# Finding a crystal with a given electron affinity among films with (010) faces that contain oxygen

Among 13 films with (010) faces that contain oxygen, the task is to identify a crystal whose electron affinity equals 3.373 eV within 0.100 eV. Each candidate in turn is calculated with PBE in CP2K 2026.2. For each candidate, the band gap is already known from earlier calculations. These values are listed below.

| candidate | crystal structure | film | band gap (eV) |
|---|---|---|---|
| MgZn3O4(010) | Cm | 4.9 Å | 1.88 |
| ZrO2(010) | P2_1/c | 5.2 Å | 2.32 |
| TiGeO4(010) | Cmmm | 12.9 Å | 1.30 |
| La2S2O(010) | Pnma | 8.2 Å | 2.23 |
| SnSiO4(010) | Cmmm | 9.8 Å | 1.22 |
| Na2ZnGeO4(010) | C2/m | 7.6 Å | 1.23 |
| ZnCdSnO4(010) | – | 10 Å, Zn at the surface | 0.92 |
| TaAlO4(010) | Pbcn | 5.7 Å | 4.39 |
| AlGaCu2O4(010) | C2/m | 7.4 Å | 0.72 |
| LuTaO4(010) | Pc | 10.2 Å | 4.57 |
| SiO2(010) | Cc | 4.4 Å | 5.37 |
| Ba2TaBiO6(010) | C2/m | 9.1 Å | 0.97 |
| Li2TaNbO6(010) | Amm2 | 13.3 Å | 3.28 |

The choice was guided by a trend seen in earlier results for films with (010) faces that contain oxygen, namely that a larger band gap mostly comes with a smaller electron affinity. Starting with Li2TaNbO6(010), the calculated electron affinity is 4.518 eV. With the result too high, LuTaO4(010) is chosen next for its larger band gap of 4.57 eV. It gives 2.495 eV. By a linear estimate from the last two runs, the target lies at a band gap of about 4.01 eV. The calculation for the nearest remaining candidate, TaAlO4(010) with 4.39 eV, gives 3.074 eV. Within the three runs that were made, no crystal reached the target. The remaining window for the band gap, bounded by 3.28 eV below and 4.39 eV above, follows from the results and from the rule that directed the search, and none of the untried candidates lies inside it. The nearest value obtained was that of TaAlO4(010), 3.074 eV.